# Which strain along [0001] under uniaxial stress brings the density of CuPt (R-3m) to its target value

Using SevenNet-0 in SevenNet, we searched for the strain along [0001] under uniaxial stress that brings the density of CuPt (R-3m) to 15.08 g/cm³, with a tolerance of 0.02 g/cm³. Only the settings 0, +1.5, +3 and +4.5 % were available for runs, and no values between them have been computed.

The search opened with a run at 0 %, which gave 15.29 g/cm³.

The value obtained so far was too high, and since stretching a crystal usually lowers its density, the search moved to +1.5 %, which gave 15.19 g/cm³.

Drawing a straight line through the two most recent results puts the target near +3.1 %. We therefore chose +3 %, which is as close as the settings allow, and found 15.07 g/cm³.

That is close enough to the target of 15.08 g/cm³, and no further runs were needed.

The runs discussed in this report are summarised below, arranged in the order in which they were performed.

| strain (%) | density (g/cm³) |
|---|---|
| 0 | 15.29 |
| 1.5 | 15.19 |
| 3 | 15.07 |